### Search over biaxial strain in the (001) plane for a chosen band gap of SrCaTi2O6 (Amm2)

The question is at which biaxial strain in the (001) plane the band gap of SrCaTi2O6 (Amm2) reaches 4.29 eV, within 0.01 eV. This is answered by calculations with PBE0 in VASP. Geometries were taken from a previous relaxation with r2SCAN. Calculations can be carried out at -3, -2, -1 and 0 % only.

A first calculation was made at −3 %, giving 4.41 eV.
The first run was made at an extreme of the available settings, and its result was too high. Only settings on one side therefore remain, so −1 % was tried next. This gave 4.32 eV.
From a straight line through the two most recent results, the target should be met near −0.3 %. The run was made at 0 %, the nearest possible setting, giving 4.29 eV.
The result is close enough to the target of 4.29 eV, and three runs were needed in total.